Target: a film height of 4.599 Å for Ga2SeS (single layer), within 0.008 Å. The setting varied is biaxial strain in its plane, and each run is carried out with PBEsol in VASP. The permitted settings are fixed at 0, +1.5, +3 and +4.5 %, and no other values can be requested.

A first calculation at 0 % returns 4.697 Å. The first run used a setting at the end of the available range, and its result was too high. Only settings on one side therefore remain, and the next to try is +3 %, which gives 4.596 Å. At +3 % the result, 4.596 Å, lies within tolerance of the target of 4.599 Å, and the search ends after two runs. Between the runs made, the value of 4.599 Å itself would be reached at approximately +2.91 %.